Goal: find, among 13 crystals that contain nitrogen, one with a density of 7.0 g/cm³ (±0.2 g/cm³). Each candidate is calculated in turn with PBEsol in VASP. The table gives the mean atomic mass, known beforehand for all candidates.

| candidate | mean atomic mass (u) |
|---|---|
| Hf2N2O (C2/c) | 80.2 |
| Al2GaN3 (C222) | 27.6 |
| ZrTi4N5 (R-3m) | 35.3 |
| HfTiMo2N2 (Pm) | 74.4 |
| YScGaN3 (I4mm) | 40.9 |
| InAlN2 (P-3m1) | 42.5 |
| Y2Sc5AlN8 (C222) | 33.9 |
| AlGaB2N4 (R3m) | 21.8 |
| Li4BrN (P-43m) | 20.3 |
| VCr2N3 (P-6m2) | 32.8 |
| GaInN2 (P-4m2) | 53.1 |
| Ti4SiN3 (P6_3/mmc) | 32.7 |
| YInN2 (P2_1/m) | 57.9 |

Earlier results for crystals that contain nitrogen show that a higher mean atomic mass mostly goes with a higher density, which guides the choice here. Starting with Ti4SiN3: 5.1 g/cm³. Too low. A higher mean atomic mass should help, so the next candidate is InAlN2, with a mean atomic mass of 42.5 u. It gives 5.6 g/cm³. Linear estimate: the target sits at a mean atomic mass near 69.9 u. Of the remaining candidates, HfTiMo2N2 (74.4 u) is closest, giving 9.9 g/cm³. A straight line through the last two results puts the target at a mean atomic mass of about 52.9 u. Closest among those left is GaInN2 (53.1 u), which gives 6.6 g/cm³. By a linear estimate the target needs a mean atomic mass of about 55.7 u. I ran YInN2 (57.9 u), the nearest remaining, and got 7.1 g/cm³. So this one matches 7.0 g/cm³, and the search ends here.